**Screening crystals of space group Imma for a specified minimum direct gap**

The question is which of 14 crystals of space group Imma reaches a minimum direct gap of 4.01 eV to within 0.10 eV. Candidates are calculated one after another with PBE in VASP. Before these calculations, all structures were relaxed with PBEsol.

Known mean atomic mass of the candidates:

| candidate | mean atomic mass (u) |
|---|---|
| SiGe4 | 64 |
| Mg2ZrO4 | 29 |
| ZnCdSnO4 | 51 |
| Mg2SnO4 | 33 |
| ZnCdSiO4 | 39 |
| BaHfGe2O7 | 52 |
| Si2Ge | 43 |
| Mg2HfO4 | 42 |
| LaGaO3 | 51 |
| Ge2SnN4 | 46 |
| BaZrGe2O7 | 44 |
| LaTiNO2 | 47 |
| BaGe2SnO7 | 47 |
| SnSeS | 77 |

Within crystals of space group Imma, the mean atomic mass and the minimum direct gap have so far tended to move in opposite directions, those with a higher mean atomic mass mostly having a smaller minimum direct gap. This informs the selection.

Ge2SnN4 is calculated first, giving a minimum direct gap of 0.79 eV.

Too low. Moving to a lower mean atomic mass, the search takes Mg2SnO4, whose mean atomic mass is 33 u, and obtains 2.80 eV.

Below target. Next: Mg2ZrO4, lower mean atomic mass (29 u). Result: 4.00 eV.

This is the crystal that was sought, and the search ends.